Goal: a maximum gap near the Fermi level of 1.00 eV, within 0.05 eV, among 12 point defects in crystals that contain sulfur. Method: PBEsol in GPAW, applied to one candidate after another. Earlier calculations give the change in volume per atom of each candidate. The table lists these values.

| candidate | crystal structure | defect | change in volume (%) |
|---|---|---|---|
| MgCdS2 | P3m1 | In-doped, cell of 36 atoms | 1.09 |
| NaGaS2 | I-42d | Mn-doped, cell of 32 atoms | -1.27 |
| CdS2 | Pa-3 | 6.25% Cl | 0.80 |
| BaCSNCl | P2_1/m | 25% As | 2.86 |
| CdZnS2 | P3m1 | Ag-doped, cell of 36 atoms | -0.78 |
| SiPbS3 | R3c | 12.5% Bi | 0.52 |
| In2CS | P3m1 | 12.5% Ti, +1% biaxial strain in the (0001) plane | -1.20 |
| Al2CS | R3m | As-doped, cell of 28 atoms | 1.27 |
| Zn2SeS | R3m | 14.3% P | 0.02 |
| SnS2 | Fd-3m | Ti-doped, cell of 24 atoms | -1.92 |
| Cd4SeS3 | P3m1 | Al-doped, cell of 32 atoms | -0.32 |
| Li2S | antifluorite | 12.5% Cl | 1.14 |

The trend holds within point defects in crystals that contain sulfur. Earlier results link a larger change in volume per atom to a larger maximum gap near the Fermi level in most cases. So the change in volume per atom guides the choice.

We calculate Ag-doped CdZnS2 first. Its maximum gap near the Fermi level is 1.15 eV. We are above the target. We pick a crystal with a smaller change in volume per atom. That is Mn-doped NaGaS2, with -1.27 %, and it gives 1.02 eV. This is the crystal we wanted. No further candidates are needed.